We vary the biaxial strain in the (001) plane for TiO2 (I4_1/amd). The goal is a band gap of 1.92 eV, within 0.02 eV. The calculations use PBE in VASP 6.6.1. The calculations can be done only at -1.2, 0, +1.2 and +2.4 %.

We start at 0 %. The result is 2.10 eV. Too high so far. A single run cannot show the direction. We therefore try +2.4 %, which gives 1.91 eV. The run at +2.4 % gives 1.91 eV. That is close enough to 1.92 eV. We needed two runs in total. To hit exactly 1.92 eV, the setting would be about +2.27 %. This follows from interpolation between the runs.